Worked exercise: screening films with (100) faces for a given net spin moment per atom

Out of 12 films with (100) faces, the aim was to find one with a net spin moment per atom of 2.02 μB, allowing 0.08 μB. Candidates were calculated one after another with r2SCAN in the unnamed plane-wave code.

The table below lists the mean nearest-neighbour distance of each candidate, taken from earlier calculations.

| candidate | crystal structure | film | mean nearest-neighbour distance (Å) |
|---|---|---|---|
| Fe2Co3Pt(100) | – | 8 Å, Pt at the surface | 2.435 |
| CaVO3(100) | Pnma | 8.0 Å | 1.926 |
| Zr3MnCo2B3C3(100) | – | 10 Å, Mn at the surface | 1.811 |
| ScMnGa2Ni4(100) | – | 8 Å, Sc at the surface | 2.469 |
| Mg4NiO5(100) | C2/m | 12.8 Å | 2.006 |
| SmClO(100) | P4/nmm | 3.9 Å | 2.418 |
| TiNbO4(100) | I-4m2 | 5.9 Å | 1.898 |
| VNi4Si2Ge(100) | – | 9 Å, V at the surface | 2.316 |
| TiTa3NbC5(100) | – | 9 Å, Ti at the surface | 2.094 |
| CaRuO3(100) | Pnma | 11.1 Å | 2.016 |
| Sr2Fe2Se2OF2(100) | I4/mmm | 6.0 Å | 2.321 |
| FeCo(100) | – | 8 Å, Fe at the surface | 2.395 |

The choice was guided by earlier results for films with (100) faces: among them, a larger mean nearest-neighbour distance mostly came with a larger net spin moment per atom.

1. A first run was made for CaRuO3(100), giving 0.40 μB.
2. The value lay below the target, so the search moved to a larger mean nearest-neighbour distance. For Fe2Co3Pt(100), with 2.435 Å, the calculation gave 2.01 μB.

With the value inside the tolerance around the target of 2.02 μB, this crystal was the answer, found after two runs.